### Films that contain zinc: selection by electron affinity

Which of 11 films that contain zinc has an electron affinity of 3.222 eV, within 0.060 eV? Candidates are calculated one by one with WC in GPAW. Before this step, each structure was relaxed with r2SCAN. For each candidate, band gap is already known from earlier calculations:

```
candidate,crystal structure,film,band gap (eV)
HgZnTe2(11-20),R3m,6.7 Å,1.14
Zn4TeSe2S(100),I-42m,14.2 Å,0.71
MgZnSeS(11-20),R3m,4.0 Å,3.18
ZnPbS2(11-20),R3m,7.8 Å,1.67
ZnCdSe2(11-20),R3m,4.1 Å,2.32
LuZnCuAs2(11-20),P3m1,8.1 Å,0.55
CaZn2P2(11-20),P-3m1,8.0 Å,1.28
ZnSnAs2(110),I-42d,10.3 Å,0.30
ZnCdTeSe(11-20),R3m,8.6 Å,1.44
ZnO(10-10),wurtzite,11.4 Å,0.86
MgZnO2(010),Pmc2_1,16.8 Å,1.66
```

Among films that contain zinc, earlier results link a larger band gap to a smaller electron affinity in most cases. The search uses this to pick the next candidate.

The first crystal calculated is ZnSnAs2(110), with an electron affinity of 4.567 eV.

The result is above target, so ZnPbS2(11-20), with a larger band gap of 1.67 eV, is next. It gives 3.495 eV.

A straight line through the last two results puts the target at a band gap of about 2.02 eV. Closest remaining: ZnCdSe2(11-20) (2.32 eV), giving 3.498 eV.

ZnCdSe2(11-20) goes the wrong way. Band gap alone does not decide the outcome. Result too high. Next candidate MgZnSeS(11-20), band gap 3.18 eV, larger than before. Result 3.191 eV.

The result is close enough to 3.222 eV, so this crystal is the one. Search finished.